# Screening crystals of space group R3m by maximum zone-centre phonon frequency without LO shift

This section searches 10 crystals of space group R3m for a maximum zone-centre phonon frequency without LO shift of 330.6 cm⁻¹ within 20.0 cm⁻¹. Each candidate is calculated in turn with AM05 in SIESTA 5.4.2. Earlier calculations give the mean nearest-neighbour distance of each candidate, as the following table lists.

```
candidate	mean nearest-neighbour distance (Å)
NaBiSeS	2.9021
Ga2CS	2.0714
CsSe3Cl	2.6890
AlInO3	1.9491
Si6GeSn	2.4138
Ga2AsP	2.3951
MgSiN2	1.7927
MgSnN2	2.0651
MgGeN2	1.8921
Mg2Zn3Se5	2.4990
```

For crystals of space group R3m, earlier results link a larger mean nearest-neighbour distance to a mostly lower maximum zone-centre phonon frequency without LO shift, and the search relies on this link.

The first candidate is NaBiSeS, and its maximum zone-centre phonon frequency without LO shift comes out as 223.2 cm⁻¹.

To bring the result up, we take a crystal with a smaller mean nearest-neighbour distance, namely CsSe3Cl at 2.6890 Å. Its result is 287.0 cm⁻¹.

From a linear estimate through the last two results, the target lies at a mean nearest-neighbour distance of about 2.5434 Å. The closest remaining crystal, Mg2Zn3Se5 (2.4990 Å), gives 327.9 cm⁻¹.

The result matches the target within the tolerance, which identifies this crystal as the one sought.